Determination of the biaxial strain in the (001) plane at which LiAl2Rh (Heusler) attains a specified mean nearest-neighbour distance

The mean nearest-neighbour distance of LiAl2Rh (Heusler) is to be brought to 2.6240 Å, within 0.0008 Å, by adjusting the biaxial strain in the (001) plane. Each run is a PET-OMat-S calculation in UPET. The available runs are limited to the settings -1, 0, +1 and +2 %.

At 0 %, the starting point, the result is 2.6111 Å.

The last value was too low, and stretching a crystal usually moves its atoms apart. Accordingly, +2 % is tried next and yields 2.6236 Å. That result lies within the tolerance, and the search is complete.